At which biaxial strain in the (001) plane does the maximum zone-centre phonon frequency without LO shift of NaAlH4 (I4_1/a) reach 1765 cm⁻¹, within 2 cm⁻¹? This is answered with PBE calculations in VASP 6.6.1. Runs are available only at -4.5, -3, -1.5 and 0 %.

At -4.5 % the result is 1789 cm⁻¹. Run one sat at the edge of the available settings and came out too high. With one side left to search, -3 % is next. Result: 1777 cm⁻¹. By a linear estimate the target lies at about -1.5 %. The next run is at the nearest available setting, -1.5 %: 1765 cm⁻¹. The target was 1765 cm⁻¹. This result is within tolerance, and the search stops here.